## Dependence of the volume per atom of Ga3AlN4 (P-43m) on biaxial strain in the (001) plane

The question addressed here is at which biaxial strain in the (001) plane the volume per atom of Ga3AlN4 (P-43m) comes to 11.35 Å³ within 0.02 Å³. Calculations with PET-OMat-S in UPET provide the answer. Runs can be carried out at -2, -1, 0, +1 and +2 %, and at no other setting.

A first calculation at 0 % yields 11.47 Å³. The value obtained so far is too high. Since stretching a crystal usually gives it more volume, the next run uses -2 %, which gives 11.22 Å³.

A straight line through the last two runs reaches the target at about -1.0 %. The nearest available setting is -1 %, which gives 11.35 Å³. The target of 11.35 Å³ is thereby met within the tolerance, and the search ends after three runs.